Target for this search: a band gap of 0.6 eV, within 0.1 eV, among 9 crystals of space group R-3. The candidates are calculated one by one with r2SCAN+rVV10 in VASP. The structures used here are those obtained from a relaxation with rev-vdW-DF2.

The following table gives the known mean atomic mass of each candidate.

| candidate | mean atomic mass (u) |
|---|---|
| FeBr3 | 74 |
| CrCl3 | 40 |
| CrBr3 | 73 |
| HfSnO3 | 69 |
| CdPTe3 | 105 |
| MnPTe3 | 94 |
| CrSiTe3 | 93 |
| FePTe3 | 94 |
| Ag2ReCl6 | 68 |

For crystals of space group R-3, previous results indicate that the band gap is mostly smaller when the mean atomic mass is higher. This is used to order the candidates. First, Ag2ReCl6 was calculated, giving 1.3 eV. The value lies above the target. The next calculation was for FeBr3, which has a higher mean atomic mass (74 u), and the result was 0.8 eV. Too high. Following the rule of thumb, CrSiTe3 was chosen next for its higher mean atomic mass of 93 u, and it gave 0.5 eV. The result matches the target of 0.6 eV, so this is the crystal that was looked for. The search took three runs.